### Finding the shear strain between [110] and [001] at which AlP (zinc blende) has a desired mean nearest-neighbour distance

To establish the shear strain between [110] and [001] at which the mean nearest-neighbour distance of AlP (zinc blende) equaled 2.344 Å to within 0.001 Å, a series of LDA calculations was run in the unnamed plane-wave code. Only the settings 0, +1.12, +2.25 and +3.38 % were available for the calculations.

The search began at 0 %, which gave 2.353 Å. An extreme setting was used first, and its result was too high. This left settings on one side only. Of these, +1.12 % was calculated next, with a result of 2.348 Å.

Drawing a straight line through the last two points gave an estimate of about +2.0 %. The nearest available setting was +2.25 %, which gave 2.344 Å. This met the target of 2.344 Å within the tolerance, completing the search after three runs.